The aim is to find the biaxial strain in the (0001) plane that brings the density of TiMnO3 (R3c) to 4.552 g/cm³, within 0.020 g/cm³. We answer this with r2SCAN in VASP 6.6.1. The available settings are limited to -3, -1.5, 0, +1.5 and +3 %.

The first run, at 0 %, gives 4.691 g/cm³. The current value is too high. Since stretching a crystal usually lowers its density, the next run uses +3 % and gives 4.540 g/cm³. The search therefore ends after two runs, since the result falls within the tolerance. Between the runs, exactly 4.552 g/cm³ corresponds to roughly +2.76 %.